We want to find which of 11 films that contain sulfur has a minimum direct gap of 1.508 eV, within 0.090 eV. We calculate the minimum direct gap for one candidate at a time with PBE in GPAW 26.7.0.

Each candidate's mean nearest-neighbour distance is known from earlier calculations. The values are as follows.

```
candidate         crystal structure    film  mean nearest-neighbour distance (Å)
LiAlS2(11-20)                   R3m   7.6 Å                               2.2309
Cd2SeS(11-20)                  R-3m   7.9 Å                               2.5867
Ga2S3(010)                       Cc   9.8 Å                               2.2660
RbYS2(11-20)                   R-3m   6.1 Å                               2.8248
CdSO4(100)                   Pmn2_1  13.2 Å                               1.6221
SnPb2TeS2(11-20)               P3m1   4.3 Å                               2.7306
Na2SO4(001)                    Fddd   6.2 Å                               1.7424
Ba2SO(11-20)                   P3m1   6.9 Å                               2.6045
AlGaS3(100)                    C2/m   7.6 Å                               2.3189
AlInS3(11-20)                   R3c   6.4 Å                               2.3482
PdSeS(100)                   Pca2_1   8.8 Å                               2.2854
```

For films that contain sulfur, earlier results link a larger mean nearest-neighbour distance to a smaller minimum direct gap in most cases, and this guides the choice.

For the first candidate, Na2SO4(001), we obtain 4.638 eV. Because the result is too high, we move to a larger mean nearest-neighbour distance and choose SnPb2TeS2(11-20) (2.7306 Å). Its result is 1.491 eV. The result falls within the tolerance, so this is the crystal the search is after.